Which of 12 crystals of space group Immm that contain oxygen had a band gap of 3.559 eV, within 0.100 eV? To find out, we calculated the band gap of one candidate at a time, using PBE in VASP. We did not relax the structures in this step. They had already been relaxed with PBEsol. We already had the mean atomic mass of all candidates, as shown in the table below.

```
candidate	mean atomic mass (u)
ZrHf2O6	60.47
Hf2SnO6	63.52
Ca2Hf4ZnSnO12	58.51
Ti3NbO8	30.37
Hf2GeO6	58.40
Si3PbO8	34.95
Ti3TaO8	37.71
SiGeO4	27.45
Ti3VO8	26.88
CaHf4Zn2SnO12	59.77
BaSr4O5	56.78
Mg3Cd2O5	37.77
```

Among crystals of space group Immm that contain oxygen, a higher mean atomic mass had mostly gone together with a larger band gap in earlier results. This pattern helped us decide which candidate to try.

We started with BaSr4O5. Its band gap was 2.544 eV. Too low. We moved to a crystal with a higher mean atomic mass and chose ZrHf2O6, at 60.47 u. Its result was 3.602 eV. Its result fell within the tolerance of the target, and we ended the search after two runs.